# The biaxial strain in the (001) plane at which Hf4P4C (I4/mmm) has the wanted mean nearest-neighbour distance

The question is which biaxial strain in the (001) plane gives Hf4P4C (I4/mmm) a mean nearest-neighbour distance of 2.4193 Å, to within 0.0010 Å. I answered it with PBE calculations in VASP 6.6.1. Runs are only available at -3.6, -2.4, -1.2 and 0 %.

First run at 0 %, result 2.4396 Å.

So far the result is too high. Because stretching a crystal usually moves its atoms apart, the setting moves to -1.2 %, which gives 2.4296 Å.

The last two runs, joined by a straight line, put the target near -2.4 %. The closest available, -2.4 %, gives 2.4197 Å.

Close enough to 2.4193 Å, so that ends the search after three runs.